Search over biaxial strain in the (001) plane for a given density of Ni3Si (Cu3Au type)

The runs below seek the biaxial strain in the (001) plane at which Ni3Si (Cu3Au type) has a density of 8.23 g/cm³, within 0.02 g/cm³. All of them were carried out with PBEsol in VASP. The settings available for runs are -1, 0, +1 and +2 %, and each run uses exactly one of them.

The search begins at 0 %, where the result is 8.18 g/cm³.

The value so far was too low, and since stretching a crystal usually lowers its density, the search moved to −1 %, which gave 8.26 g/cm³.

No available setting gives a result within the tolerance of the target. The two neighbouring settings −1 % and 0 % bracket 8.23 g/cm³, and the closer of them, −1 %, gives 8.26 g/cm³. A straight line between their results would reach the target at about −0.6 %.